We want the band gap of Si2Ge3Sn (P3m1) to be 1.062 eV, within 0.005 eV, and vary the strain along [0001] under uniaxial stress to get there. The calculations use B3LYP in PySCF 2.15.1. The crystal structures were relaxed beforehand with LDA, a different method from the one used for these values. Possible runs are restricted to the settings -1, -0.5, 0, +0.5 and +1 %.

A first calculation at +0.5 % gives 1.041 eV. This is too low, and one run does not show which way to go, so a second run is made at 0 %. It gives 1.017 eV. A straight line through the last two runs reaches the target at about +0.94 %. The nearest available setting is +1 %, which gives 1.063 eV. The result falls within the tolerance. No further runs are needed.